# Finding the biaxial strain in the (0001) plane at which Li2TaNbO6 (R3) reaches a target band gap

Target: a band gap of 4.09 eV for Li2TaNbO6 (R3), within 0.01 eV. Setting to vary: biaxial strain in the (0001) plane. Each value is calculated with PBE in VASP. The setting is limited to a fixed set. It can take 0, +1.5, +3 and +4.5 %, and nothing in between.

The first run is at 0 %. It gives 4.12 eV. The first run used the setting at one end of the range, and its value came out too high. Only settings on one side remain, so +3 % is next. It gives 4.02 eV.

From the last two runs, a linear estimate gives about +0.9 %. The closest setting we can use is +1.5 %. This gives 4.09 eV. This meets the target of 4.09 eV. The search took three runs.